### A target Young's modulus among crystals that contain aluminium

Out of 9 crystals that contain aluminium, we want the one with a Young's modulus of 312.4 GPa, within 6.0 GPa. Candidates are calculated in turn with PET-OMAD-S, using UPET 0.3.1.

For each candidate, the formation energy is already known from earlier calculations, as listed here.

| candidate | structure | formation energy (eV/atom) |
|---|---|---|
| AlGaInN3 | Cc | -0.7002 |
| Al6Cu2Ir | P2/m | -0.2493 |
| Al3As2P | Cc | -0.4751 |
| InAlN2 | R3m | -0.6410 |
| Al2Ga2SbAs3 | Fmm2 | -0.2908 |
| Mg2AlAgTe4 | I-42m | -0.5488 |
| AlGa2InSb2As2 | Cm | -0.1825 |
| SrAlGeH | P3m1 | -0.5447 |
| Sc4AlGa2InN8 | P2/m | -1.1440 |

Among crystals that contain aluminium, a higher formation energy has mostly gone with a lower Young's modulus in earlier results. That guides which candidate we try.

For Al6Cu2Ir, the first candidate, the Young's modulus is 138.5 GPa.

Too low. We move to a lower formation energy and take AlGaInN3, with -0.7002 eV/atom, which gives 219.6 GPa.

The result falls short, so we pick Sc4AlGa2InN8, whose formation energy is lower at -1.1440 eV/atom. We get 314.3 GPa.

That is close enough to 312.4 GPa. This crystal is the answer, and the search took three runs.